### Finding a target transverse speed of sound among crystals that contain tantalum

PBEsol calculations in GPAW are used to find, among 10 crystals that contain tantalum, one with a transverse speed of sound of 2.628 km/s. A result within 0.060 km/s counts as a match. Candidates are calculated one by one.

The volumes per atom of the candidates come from earlier calculations. They are as follows.

| candidate | volume per atom (Å³) |
|---|---|
| TaWSiC (P3m1) | 12.99 |
| Ti3TaC4 (Pm-3m) | 10.22 |
| Ta2WB6 (R-3m) | 8.94 |
| TaAgO3 (cubic perovskite) | 12.40 |
| TaSe4 (P4/mcc) | 22.05 |
| TaCo3 (Cu3Au type) | 11.63 |
| YTaSiGeO8 (I-4) | 10.27 |
| Ta2Al3Ir (P6_3/mmc) | 15.17 |
| TaSi3Ge4 (P-43m) | 22.61 |
| TaMo2 (I4/mmm) | 16.01 |

Among crystals that contain tantalum, those with a larger volume per atom mostly have a lower transverse speed of sound. The search uses this as a guide.

First candidate: Ta2WB6, with a transverse speed of sound of 3.841 km/s.

This is too high. A crystal with a larger volume per atom is next: Ta2Al3Ir, with 15.17 Å³. It gives 3.128 km/s.

Above the target. The search turns to TaMo2, whose volume per atom is 16.01 Å³, a larger value. Its result is 3.015 km/s.

Too high. TaSe4 is chosen next for its larger volume per atom of 22.05 Å³. The result is 2.230 km/s.

Search closed without a match after four runs. The results so far and the search rule put the wanted volume per atom between 16.01 Å³ and 22.05 Å³. No untried candidate has a volume per atom in that interval. The closest result was that of TaMo2, at 3.015 km/s.